**Reaching a wanted volume per atom in Si3Ge2 (C2/m): a scan of the biaxial strain in the (001) plane**

For Si3Ge2 (C2/m), the biaxial strain in the (001) plane is varied until the volume per atom reaches 21.41 Å³ within 0.06 Å³, with each run calculated by PET-MAD-S 1.6 in UPET. The choice is limited to -2, -1, 0, +1 and +2 %, because runs were possible only at these settings.

Starting at +2 % gives a value of 21.69 Å³. Up to this point the value was too high. It is known that stretching a crystal usually gives it more volume, so the search moved to 0 % and obtained 21.13 Å³.

A linear estimate from the last two runs puts the target at about +1.0 %, so the next run is at +1 %, the nearest setting available. It gives 21.41 Å³. This is within the tolerance, so the search ended after three runs.

The runs described so far are summarised below in the order in which they were made.

| strain (%) | volume per atom (Å³) |
|---|---|
| 2 | 21.69 |
| 0 | 21.13 |
| 1 | 21.41 |